## Screening films with (100) faces for ionisation energy

Among 15 films with (100) faces, the one sought has an ionisation energy of 4.306 eV, allowing 0.100 eV. Its ionisation energy is obtained candidate by candidate with HSE06 in the unnamed plane-wave code. All structures were first relaxed with PBE. Below, the band gap of each candidate is given as found in earlier calculations.

```
candidate        crystal structure    film  band gap (eV)
SrTiO3(100)                 I4/mcm   8.3 Å            3.9
YSc4N5(100)                   C2/m   9.4 Å            1.3
Pb6Te2SeS3(100)               C2/m  13.2 Å            1.5
ZnSnN2(100)                 Pca2_1  14.8 Å            0.7
GaIn4As5(100)                 Imm2   8.6 Å            1.4
Sc3GaN4(100)                I4/mmm   4.5 Å            2.5
ZrO2(100)                   Pca2_1  13.3 Å            5.1
PbSbClO2(100)                 Cmcm  11.4 Å            2.7
SrCaSi(100)                   Pnma   8.1 Å            0.6
SrZrTiPbO6(100)                I-4  11.4 Å            3.9
Al2O3(100)                    Pbcn   7.1 Å            5.6
SnO2(100)                 P4_2/nmc  14.4 Å            1.7
Sr2ZrTiO6(100)                I4/m  11.4 Å            4.5
ZnCd4Te5(100)                 Imm2   9.2 Å            2.2
MgZn3Cd2O6(100)                 C2  15.2 Å            2.2
```

Earlier results for films with (100) faces show that those with a larger band gap mostly have a higher ionisation energy. This guides the choice among the candidates. The first candidate is PbSbClO2(100), with an ionisation energy of 6.764 eV. Since the result exceeds the target, SrCaSi(100) follows, its band gap being smaller at 0.6 eV. The result is 2.398 eV. The last two points, taken on a straight line, suggest a band gap of about 1.5 eV. The best remaining match is Pb6Te2SeS3(100), with 1.5 eV, and its result is 5.004 eV. Joining the two latest results by a straight line points to a band gap of roughly 1.3 eV. YSc4N5(100), with 1.3 eV, is nearest among those left and yields 4.249 eV. This crystal matches the target of 4.306 eV and is the one that was looked for. The search ends after four runs.